Which of 15 crystals that contain boron reaches an estimated Vickers hardness of 22.8 GPa within 0.7 GPa? I address this with MACE-MPA-0 calculations in MACE, one candidate after another.

For each candidate, earlier calculations provide the formation energy, which I list below.

```
candidate      structure  formation energy (eV/atom)
AlGaB4N6              Pm                     −0.7951
B4PN3                 Cm                     −0.5264
Al3BSb2As2          Pmm2                     −0.0528
B3SbAsP             P3m1                      0.1098
GaB5Sb3As3            Cm                      0.2591
InB3P4             P-43m                      0.0506
Al2B4PN5            C222                     −0.7240
Al2In4B2SbAs7       Amm2                     −0.0515
AlGaBP3             P3m1                     −0.2145
Al4B4Sb5As3         P3m1                      0.1370
AlGa2BAs4             Cm                     −0.1615
Al3B3AsP5           Pmm2                     −0.2100
B2PN                P3m1                     −0.2853
B4PN3              P-43m                     −0.5216
InB3N4             P-43m                     −0.1450
```

For crystals that contain boron, earlier results indicate that the estimated Vickers hardness is mostly lower where the formation energy is higher. This guides my choice.

I begin with Al4B4Sb5As3 and find an estimated Vickers hardness of 4.6 GPa.

The value lies below the target, so I select Al2B4PN5, with a lower formation energy of −0.7240 eV/atom. I find 17.9 GPa.

With the result below the target, I move to AlGaB4N6, whose formation energy of −0.7951 eV/atom is lower. The calculation gives 22.5 GPa.

This crystal is the one sought, as its value is close enough to 22.8 GPa to meet the tolerance.